# Search over pressure for a target mean nearest-neighbour distance of Ni7PtSi8 (Cm)

The target was a mean nearest-neighbour distance of 2.2900 Å, within 0.0020 Å, for Ni7PtSi8 (Cm), to be reached by choosing the pressure. The calculations were done with PBE in VASP 6.6.1. The settings open to the runs were limited to 0, 2.5, 5 and 7.5 GPa.

The search began at 5 GPa, which gave 2.2862 Å. The value so far was too low. Since pressure usually brings the atoms closer together, the next run used 2.5 GPa, which gave 2.2947 Å. The search closed with no setting inside the tolerance. The results for 2.5 GPa and 5 GPa, two neighbouring settings, lay on either side of 2.2900 Å. Of these, 5 GPa was closer, giving 2.2862 Å. A linear estimate put the target at roughly 3.9 GPa.